## A survey of iridium-doped crystals in search of a wanted change in volume per atom

Which of 14 iridium-doped crystals has a change in volume per atom of -0.5 %, within 0.1 %? We answer this by calculating candidates one by one with PET-OMAD-S in UPET 0.3.1. For each candidate the distance to the site's neighbours is already known from earlier calculations. These values are collected below.

| candidate | crystal structure | defect | mean distance to neighbours (Å) |
|---|---|---|---|
| AlRh | CsCl type | Ir-doped, cell of 32 atoms | 2.5783 |
| Co3RhSi4 | R3 | Ir-doped, +1.6% biaxial strain in the (0001) plane, cell of 32 atoms | 2.6150 |
| In2Pt | antifluorite | Ir-doped, cell of 24 atoms | 2.7348 |
| ZrPtSi2 | Pmn2_1 | Ir-doped, cell of 32 atoms | 2.5321 |
| RuO2 | P4_2/mnm | Ir-doped, cell of 24 atoms | 1.9716 |
| AgOsS3 | R3c | Ir-doped, cell of 30 atoms | 2.3906 |
| Al2NiAgRu | I4mm | Ir-doped, cell of 25 atoms | 2.6602 |
| Ga4CuRu | Pmmm | Ir-doped, cell of 24 atoms | 2.5738 |
| BaSi2 | Pnma | Ir-doped, cell of 24 atoms | 2.4611 |
| NiRuGe2 | Pmn2_1 | Ir-doped, cell of 32 atoms | 2.4907 |
| Pt | fcc | Ir-doped, cell of 27 atoms | 2.7531 |
| Ag | fcc | Ir-doped, cell of 27 atoms | 2.8388 |
| PdTe2 | Pa-3 | Ir-doped, cell of 24 atoms | 2.6721 |
| NiSi3P4 | I-42m | Ir-doped, cell of 32 atoms | 2.2376 |

Earlier results help here. Among iridium-doped crystals, those whose distance to the site's neighbours is larger mostly have a change in volume per atom that is smaller, and this guides the choice.

The search opens with Ir-doped ZrPtSi2, whose change in volume per atom is -0.2 %. Being above the target, this points to a larger distance to the site's neighbours, so we try Ir-doped PdTe2 at 2.6721 Å. It yields -0.5 %. That settles the search: this crystal is the one that was looked for.